In this example, the question is at which isotropic strain the width of the top valence band of NaF (rock salt) reaches 0.67 eV, within 0.01 eV. To answer it, we run calculations with PBEsol in the unnamed plane-wave code. Keep in mind that runs can only be done at the following settings: -3, -2.5, -2, -1.5, -1, -0.5, 0, +0.5, +2.5 and +3 %.

Our first try is at 0 %, and it gives 0.58 eV. The value is too low. To learn which way to move, we need a second point, so we run at +0.5 % and get 0.57 eV.

From the last two runs, a linear estimate puts the target at roughly -4.50 %. We take -3 %, the nearest available setting, and obtain 0.67 eV. That is within the tolerance of the target, so the search is finished.